**Finding the pressure that gives K4PbO4 (P-1) a chosen volume per atom**

The question is at which pressure the volume per atom of K4PbO4 (P-1) reaches 20.4 Å³. A tolerance of 0.1 Å³ is allowed. Calculations with PET-OMAD-S in UPET answer it. The search is limited to the settings 0, 0.5, 1 and 1.5 GPa.

We start at 1.5 GPa. The result is 19.8 Å³.

The value so far is too low. We know that pressure lowers the volume per atom. The next setting is therefore 1 GPa. It gives 20.1 Å³.

From the last two runs, a straight line gives about 0.50 GPa. We take 0.5 GPa, the nearest setting. It returns 20.4 Å³.

That lies within the tolerance. The search took three runs.